Finding the biaxial strain in the (0001) plane at which TiMo2C3 (P-6m2) reaches a target mean nearest-neighbour distance

The task is to find the biaxial strain in the (0001) plane at which TiMo2C3 (P-6m2) has a mean nearest-neighbour distance of 2.2060 Å, to within 0.0020 Å. Each run uses PBE in GPAW. Runs can only be done at 0, +1.5, +3 and +4.5 %. Nothing in between is available.

A first run at 0 % gives a value of 2.1776 Å.

So far the result is too low. It is known that stretching a crystal usually moves its atoms apart. This points to +3 % as the next setting, and it gives 2.2061 Å.

This meets the tolerance, which ends the search after two runs.

Between the runs, interpolation gives about +2.99 % as the point of exactly 2.2060 Å.